At which biaxial strain in the (001) plane does PtIrGe2 (Pmc2_1) have a mean nearest-neighbour distance of 2.4761 Å? We accept a deviation of 0.0008 Å. The calculations use PBEsol in GPAW 26.7.0. The available settings are -1.6, -0.8, 0, +0.8 and +1.6 %. No other values can be used.

At -0.8 %, the first run gives 2.4643 Å. So far the result is too low. We use a known fact here: stretching a crystal usually moves its atoms apart. This points to +0.8 %, which gives 2.4720 Å.

A straight line through the last two points crosses the target near +1.65 %. The closest setting we can run is +1.6 %. It gives 2.4757 Å. The result at +1.6 % is 2.4757 Å. This is close enough to 2.4761 Å, so we stop here.